Selection of a crystal with a given minimum direct gap from a set of crystals that contain germanium

Which of 13 crystals that contain germanium has a minimum direct gap of 2.34 eV, to within 0.10 eV, is determined by calculating one candidate after another with WC in GPAW. The crystal structures were relaxed beforehand with PBE. For all candidates, the mean atomic mass is available beforehand. The values are listed below.

| candidate | structure | mean atomic mass (u) |
|---|---|---|
| HfAl2GeO6 | P4/mmm | 40.11 |
| HfSi2GeO8 | P2/m | 36.27 |
| HfIn2GeO7 | Cm | 53.89 |
| Si5Ge3 | Pm | 44.79 |
| Sc2GeTe3S | Imm2 | 82.49 |
| ZrSi2GeO8 | P2/m | 29.00 |
| ZrHfGe2O8 | Pm | 45.25 |
| Si3Ge3N8 | Pm | 29.59 |
| Ge2N2O | Cmc2_1 | 37.85 |
| Tl2CdGeTe4 | I-42m | 138.03 |
| Si2GeSnO8 | Pmmm | 31.29 |
| RbNaGeF6 | P3m1 | 32.79 |
| Ge3TeSeS | P3m1 | 76.09 |

In earlier results for crystals that contain germanium, the mean atomic mass and the minimum direct gap mostly change in opposite directions. This relation, limited to crystals that contain germanium, served as a guide in the search. A first calculation is performed for Sc2GeTe3S and yields a minimum direct gap of 0.40 eV. A crystal with a lower mean atomic mass is required because the result lies below the target. Si5Ge3, with a mean atomic mass of 44.79 u, is calculated next and gives 0.19 eV. The result for Si5Ge3 departs from the target despite the rule of thumb. Since the mean atomic mass is evidently not all that matters, the search is continued with the remaining candidates. With the result below the target, Si3Ge3N8 is selected next for its lower mean atomic mass of 29.59 u. This yields 3.12 eV. The straight line through the latest two results reaches the target near a mean atomic mass of 33.64 u. RbNaGeF6, whose mean atomic mass of 32.79 u is the closest of the remaining candidates, is calculated next and gives 5.76 eV. Contrary to the expected trend, the value for RbNaGeF6 lies further from the target. This shows that the mean atomic mass is not the only relevant factor, and further candidates are calculated. A crystal with a higher mean atomic mass is required because the result lies above the target. Ge2N2O, with a mean atomic mass of 37.85 u, is calculated next and gives 2.66 eV. A crystal with a higher mean atomic mass is required because the result lies above the target. HfAl2GeO6, with a mean atomic mass of 40.11 u, is calculated next and gives 2.41 eV. As this value lies within the tolerance of the target, the search among the crystals was concluded with this candidate.